At which strain along [1-100] under uniaxial stress does NiO (R-3m) have a volume per atom of 9.13 Å³? A deviation of up to 0.01 Å³ is accepted. The search uses HSE06 calculations run in the unnamed plane-wave code. The set of accessible settings is limited to -2, -1, 0, +1 and +2 %.

The first run is made at 0 %. It gives 9.10 Å³. Status: the value is too low. Known relation: stretching a crystal usually gives it more volume. Next setting: +2 %. Result: 9.17 Å³. The last two results define a straight line. It meets the target near +0.9 %. The next run is at +1 %, the nearest available setting, and gives 9.13 Å³. The setting +1 % gives 9.13 Å³. The target is met after three runs.